Adjustment of strain along the line at right angles to a shortest lattice vector under uniaxial stress to meet a band gap specification for GaInS2 (single layer)

Target: a band gap of 2.51 eV for GaInS2 (single layer), within 0.02 eV. The setting varied is strain along the line at right angles to a shortest lattice vector under uniaxial stress, and the band gap is calculated with MS2 using VASP. Structures used here had been relaxed beforehand with PBEsol. Runs are available only at -1.5, 0, +1.5 and +3 %.

Run 1 was made at 0 % and gave 2.40 eV.
Since the value is too low and the direction is not yet known, a second run was made at -1.5 %. It gives 2.50 eV.
That is within tolerance of the target, so the search stops here.